**NbW (Cmmm): finding the pressure that gives a wanted density**

At what pressure does the density of NbW (Cmmm) reach 13.60 g/cm³, within 0.03 g/cm³? Calculations with PET-OMat-S in UPET 0.3.1 were used to find out. Calculations are available only at the following settings: 0, 3, 6, 9 and 12 GPa.

At 9 GPa, the starting point, the result is 13.95 g/cm³. The value so far is too high. Since pressure raises the density, the next setting to try is 6 GPa, which gives 13.79 g/cm³. A straight-line estimate through the last two runs lands at about 2.4 GPa. Since 3 GPa is the nearest available setting, that was run next, giving 13.62 g/cm³. That meets the target within the tolerance, which ends the search after three runs.